# Locating a crystal of required volume per atom among crystals that contain molybdenum

Among 9 crystals that contain molybdenum we look for a crystal whose volume per atom is 9.60 Å³ to within 0.50 Å³. Each candidate is calculated separately with revPBE, using the unnamed plane-wave code.

The mean atomic mass of each candidate is known beforehand. The values are:

| candidate | mean atomic mass (u) |
|---|---|
| NbCrMo (P3m1) | 80 |
| NbAlMo (P3m1) | 72 |
| WMoS6 (P4/mmm) | 59 |
| WMoO6 (P4/mmm) | 47 |
| NbRuMo (P3m1) | 97 |
| MoP (WC type) | 63 |
| CrMoC2 (P4/mmm) | 43 |
| NbWMo (P3m1) | 124 |
| WMoSe6 (P4/mmm) | 94 |

The choice is guided by a trend seen in earlier results for crystals that contain molybdenum: where the mean atomic mass is higher, the volume per atom is mostly larger.

The calculation for WMoS6, the first candidate, gives a volume per atom of 26.04 Å³. The value is too high. Moving to a lower mean atomic mass, we calculate CrMoC2, whose mean atomic mass is 43 u, and obtain 9.85 Å³. Its result lies within the tolerance, so this is the crystal that was looked for.